## Selecting among point defects in crystals that contain tellurium by change in volume per atom

The aim is to find, among 13 point defects in crystals that contain tellurium, one whose change in volume per atom equals -2.14 % within 0.10 %. Candidates are calculated one at a time with PBE+D3(BJ), using VASP. For each candidate, the distance to the site's neighbours from earlier calculations is given below.

| candidate | crystal structure | defect | mean distance to neighbours (Å) |
|---|---|---|---|
| In4TeSeS2 | P3m1 | As-doped, cell of 32 atoms | 2.6443 |
| WTeSe | P6_3mc | Sb-doped, cell of 24 atoms | 2.7176 |
| SbTe | P-3m1 | Cl-doped, cell of 36 atoms | 3.2376 |
| Hf2TiTe2Se4 | P3m1 | 12.5% Br | 2.7543 |
| ZrHfTeS3 | P3m1 | Ta-doped, cell of 24 atoms | 2.4964 |
| Ga2TeSe | P6_3mc | As-doped, cell of 32 atoms | 2.4613 |
| IrTe2 | CdI2 type | 11.1% Nb | 2.7912 |
| Ga4TeSe3 | P3m1 | 16.7% As | 2.4218 |
| WMoTeSe3 | P3m1 | S-doped, cell of 24 atoms | 2.4215 |
| TaMo3Te2S6 | P-6m2 | Bi-doped, cell of 36 atoms | 2.9135 |
| In2Te3 | R-3m | 8.33% Bi | 3.1329 |
| Pt3TeSe5 | P3m1 | Bi-doped, cell of 36 atoms | 2.7593 |
| Ti2TeSe2S | P-3m1 | 25% P | 2.3844 |

Earlier results for point defects in crystals that contain tellurium show that those with a larger distance to the site's neighbours mostly have a larger change in volume per atom. This guides the choice of candidates.

As-doped In4TeSeS2 is calculated first and gives a change in volume per atom of -1.94 %. To lower the result, we select Ta-doped ZrHfTeS3, with a smaller distance to the site's neighbours of 2.4964 Å. Its value is -2.08 %. This crystal meets the target, and no further candidates are examined.